Among 11 crystals of two elements, the search is for a crystal with a minimum direct gap of 2.319 eV, allowing 0.100 eV. Each candidate's minimum direct gap is computed in turn with PBEsol+D3(BJ) in PySCF 2.15.1. All structures entered the calculations already relaxed, the relaxation having been done with r2SCAN. Each candidate's mean atomic mass is known from the outset and appears in the table below.

```
candidate	mean atomic mass (u)
CdCl2 (Pbcn)	61
AlSb (wurtzite)	74
K3P (Fm-3m)	37
KBr (rock salt)	60
GaS (Pnnm)	51
ZnTe (wurtzite)	96
SiC (zinc blende)	20
NaCl (rock salt)	29
BaO (rock salt)	77
NaBr (rock salt)	51
ZnS (wurtzite)	49
```

Earlier results for crystals of two elements show that those with a higher mean atomic mass mostly have a smaller minimum direct gap, and this guides the choice among the candidates.

The search starts with NaBr, which gives 4.033 eV.

The last result lies above the target, which points to a crystal with a higher mean atomic mass. BaO, at 77 u, produces 1.860 eV.

The target should lie near a mean atomic mass of 72 u, by a straight line through the last two results. AlSb has 74 u, the nearest value left. The calculation gives 0.926 eV.

Despite its mean atomic mass, AlSb leaves the value further from the target than before. The guide is imperfect, and the search goes on from here. Since the value is too low, the next candidate should have a lower mean atomic mass. KBr, with 60 u, gives 4.172 eV.

A linear estimate from the last two results gives a mean atomic mass of about 68 u. CdCl2 is nearest among those left. Its mean atomic mass is 61 u, and it gives 2.249 eV.

This crystal fulfils the requirement, and no further candidates need to be examined.